Here we have 15 crystals that contain sulfur, and we want the one whose effective hole mass is 0.5 mₑ, give or take 0.1 mₑ. The effective hole mass of each candidate gets calculated with PBEsol in GPAW, one after the other.

Earlier calculations have the band gap for all the candidates, listed below.

| candidate | structure | band gap (eV) |
|---|---|---|
| ZnCd4Se3S2 | Imm2 | 0.70 |
| Li6ZnS4 | P6_3mc | 2.89 |
| LuScB2S6 | R-3 | 1.56 |
| Sb3AsS3 | R3m | 1.43 |
| GaBiS3 | P2_1/m | 1.19 |
| RbKS3 | Cmc2_1 | 1.25 |
| KIrS2 | P-3m1 | 1.20 |
| Al2GaInSe5S | Pm | 0.68 |
| ZnCd7S8 | P3m1 | 1.09 |
| Cd4SnS6 | Cc | 1.06 |
| BeCd2Te2S | I-4m2 | 0.95 |
| Ba2Hf7S16 | R-3 | 1.44 |
| Zn2HgSe2S | I-4m2 | 0.41 |
| BeHg3S4 | P-43m | 0.43 |
| Ta2BiPS4O4 | Cm | 2.06 |

Earlier results for crystals that contain sulfur show that those with a larger band gap mostly have a larger effective hole mass, so we use that to choose.

The first candidate is ZnCd4Se3S2, and it gives 0.2 mₑ. Below the target. Next is BeCd2Te2S, whose band gap is larger at 0.95 eV, giving 0.2 mₑ. This undershoots. The search turns to RbKS3, whose band gap is larger at 1.25 eV. The result is 2.5 mₑ. A straight line through the last two results puts the target at a band gap of about 0.99 eV. Of the candidates left, Cd4SnS6 is nearest, at 1.06 eV, and gives 0.5 mₑ. So this is the crystal we were looking for.